At what share of Sn replaced by Hf does the linear thermal expansion coefficient at 300 K of SnO2 (rutile) come to 2.76 ×10⁻⁶/K, within 0.04 ×10⁻⁶/K? Calculations with PBEsol in VASP provide the answer. Only a fixed set of settings could be run, namely 0, 25, 50, 75 and 100 %.

My first calculation was made at 100 % and gave 2.45 ×10⁻⁶/K.

At the extreme setting used first, the result came out too low. This left settings on one side only, and the following run, at 50 %, gave 2.77 ×10⁻⁶/K.

This falls within the tolerance, and the search was complete.